Among 12 crystals of space group R3m that contain antimony, we looked for one with a bulk modulus of 47.66 GPa, allowing 1.00 GPa, and evaluated the candidates one by one with r2SCAN in VASP.

For each candidate the volume per atom is already known from earlier calculations:

```
candidate   volume per atom (Å³)
GaHgSbTe                  31.955
Al2SbAs                   26.117
GaInSb2                   32.072
GaHgSbS                   27.583
In2SbAs                   31.850
LaSbO3                    20.592
Al3GaSb3As                27.659
AlCdSbSe                  29.054
GaHgSbSe                  29.174
Al3GaSbAs3                24.404
InBSbP                    21.924
ScSbO3                    14.857
```

For crystals of space group R3m that contain antimony, earlier results show a lower bulk modulus mostly where the volume per atom is larger, so this trend guides the search.

A first calculation for In2SbAs yields a bulk modulus of 48.87 GPa. Since the result is too high, we chose GaInSb2, whose volume per atom is larger at 32.072 Å³, and obtained 47.18 GPa. That is close enough to the target, 47.66 GPa, and the search ends with this crystal after two runs.